Exercise: which of 13 single layers has an electron affinity of 3.1 eV, within 0.1 eV? The electron affinity is calculated with revTPSS in VASP, one candidate at a time. All structures were first relaxed. This was done with PBEsol. The table lists the band gap for each candidate. These values come from earlier calculations.

| candidate | band gap (eV) |
|---|---|
| GaSe | 2.35 |
| AgBr | 1.96 |
| GaTe | 1.65 |
| GaS | 2.57 |
| Ge4Se3S | 1.02 |
| BiSbTeSe2 | 0.96 |
| As2Se3 | 1.55 |
| Al2PN | 1.07 |
| AlN | 3.15 |
| Al4PN3 | 1.87 |
| AlP | 2.62 |
| Al4P3N | 1.49 |
| LiBr | 5.76 |

To choose, we look at earlier results for single layers. There, a smaller electron affinity mostly goes with a larger band gap.

First we calculate AlN. This gives 2.2 eV.

Too low. We move to a smaller band gap and choose Al4PN3 (1.87 eV). This gives 3.1 eV.

So this is the crystal we wanted. The search took two runs.